Search for the strain along [100] under uniaxial stress that gives CrFeB8 (P2/m) the wanted density

At which strain along [100] under uniaxial stress does the density of CrFeB8 (P2/m) reach 4.47 g/cm³, within 0.01 g/cm³? This was determined with PBEsol calculations in VASP 6.6.1. Only the settings -3, -1.5, 0, +1.5 and +3 % were accessible in the calculations.

Starting at 0 %, the calculation yields 4.51 g/cm³.

It is known that stretching a crystal usually lowers its density. With the current value too high, +1.5 % is chosen next and yields 4.47 g/cm³. Since this is within the tolerance, no further runs are needed, and the search is complete after two runs.